At which pressure does Cd5Te4Se (I4/mmm) attain a density of 7.438 g/cm³, within 0.020 g/cm³? LDA calculations in CP2K address this. The accessible settings are limited to 0, 1, 2, 3 and 4 GPa.

The first run, at 4 GPa, gives 7.855 g/cm³. Physical reasoning sets the next step: pressure raises the density. As the value is too high, the search continues at 2 GPa and obtains 7.652 g/cm³. The linear estimate from the last two runs is about -0.1 GPa. At 0 GPa, nearest to it, the result is 7.429 g/cm³. Since this matches the target of 7.438 g/cm³ within the tolerance, no further runs are needed.